### Matching the mean nearest-neighbour distance of CaCN2 (R-3m) to a target value through the pressure

At which pressure does the mean nearest-neighbour distance of CaCN2 (R-3m) come to 1.486 Å, within 0.003 Å? This is determined with r2SCAN in VASP. No settings other than 0, 5, 10 and 20 GPa were considered in the runs.

At 0 GPa, the first run yields 1.539 Å.
It is known that pressure usually brings the atoms closer together. As the current value is too high, 10 GPa is run next and gives 1.508 Å.
Linear estimation from the last two results gives about 17.1 GPa. At 20 GPa, the nearest setting available, 1.486 Å is obtained.
This is within the tolerance, and the search is ended.